# Search over the biaxial strain in the (001) plane for a target maximum atomic spin moment of Sr2TaFeO6 (P4/mmm)

To locate the biaxial strain in the (001) plane giving a maximum atomic spin moment of 2.991 μB (within 0.006 μB) for Sr2TaFeO6 (P4/mmm), a series of PBEsol calculations was run in Quantum ESPRESSO 7.5. The grid of settings comprised 0, +1, +2 and +3 % only.

The first run, at 0 %, gave 2.973 μB.
The starting run was made at the end of the available range, and its value was too low. Only settings on one side were left, and +2 % was tried next. It gave 3.030 μB.
A straight line through the last two runs reached the target at about +0.6 %. The nearest available setting was +1 %, which gave 3.002 μB.
No setting met the tolerance. The target of 2.991 μB lay between the results for 0 % and +1 %, which are neighbouring settings, but neither result was close enough. The closer one was +1 %, with 3.002 μB. Linear interpolation between the two results placed the target at about +0.6 %.